The aim is to find, among 12 crystals that contain magnesium, one with a volume per atom of 16.33 Å³ to within 0.80 Å³. Each candidate was calculated in turn with PBE in the unnamed code. Each candidate's mean atomic mass, already known, is given below.

| candidate | mean atomic mass (u) |
|---|---|
| RbMgH2 (P6/mmm) | 27.95 |
| Mg3B2 (I4/mmm) | 18.91 |
| MgZnBeCdTe4 (P1) | 90.19 |
| Mg3SnO (Pm-3m) | 41.52 |
| MgSb7 (F-43m) | 109.58 |
| MgSn4N (P6/mmm) | 85.53 |
| BaMgTiO3 (Cm) | 42.92 |
| KMgBe6 (R-3m) | 14.68 |
| MgCd5Te6 (P3m1) | 112.66 |
| Mg8Si4H (Cmmm) | 23.68 |
| MgS (NiAs type) | 28.18 |
| Mg3Zn2O5 (I4/mmm) | 28.37 |

The choice is guided by earlier results for crystals that contain magnesium: in these, a higher mean atomic mass usually comes with a larger volume per atom.

The search starts with Mg8Si4H, giving 19.76 Å³. That is too high, so next is a crystal with a lower mean atomic mass: KMgBe6, at 14.68 u. It gives 16.88 Å³. This is the crystal sought, so the search ends here.